The Young's modulus of crystals of three elements: a search for a wanted value

Using UPET 0.3.1 with PET-OMAD-S, we calculate the Young's modulus of 13 crystals of three elements one at a time, until one reaches 47 GPa within 9 GPa.

From earlier calculations, the mean nearest-neighbour distance of each candidate is already known. The values are listed below.

```
candidate  structure  mean nearest-neighbour distance (Å)
TaNb2P3        P-6m2                                2.521
Zn4CdS5          R3m                                2.335
ScNbSi2       Pmc2_1                                2.524
Rb4IF3         Pm-3m                                3.189
Zr6Al5Ga        C2/m                                2.945
CuAuSn2           R3                                2.636
Al5As3P2          Cm                                2.396
Ru3WO8          C2/m                                1.943
TlBiTe2         R-3m                                3.184
CuRuMo2         P4mm                                2.610
NaBiS2          Cmmm                                2.801
KCuO          I4/mmm                                2.104
TaNbN2            Pc                                2.204
```

Earlier results for crystals of three elements show that those with a larger mean nearest-neighbour distance mostly have a lower Young's modulus. We use this to guide the choice of candidates.

Our starting candidate is CuRuMo2. Its Young's modulus turns out to be 148 GPa. That lies above the target, so we look for a larger mean nearest-neighbour distance. The choice is Zr6Al5Ga, whose mean nearest-neighbour distance is 2.945 Å, and the result is 131 GPa. Since the value is too high, the next candidate should have a larger mean nearest-neighbour distance. We take Rb4IF3, with 3.189 Å, which gives 24 GPa. A linear estimate gives a mean nearest-neighbour distance of about 3.137 Å. Among the remaining candidates, TlBiTe2 comes closest at 3.184 Å. It gives 45 GPa. That matches the target of 47 GPa, so this is the crystal we wanted, and the search is complete after four runs.